At what strain along [010] under uniaxial stress does the mean nearest-neighbour distance of BeSiN2 (Pna2_1) reach 1.743 Å, within 0.001 Å? Calculations with PBEsol in VASP answer this. Calculations can be done for -2.4, -1.6, -0.8 and 0 % and for no other setting.

A first calculation at 0 % gives 1.746 Å. The result is too high, and stretching a crystal usually moves its atoms apart. So -0.8 % is the next setting. It yields 1.743 Å. This meets the target, 1.743 Å, within the tolerance. The search took two runs.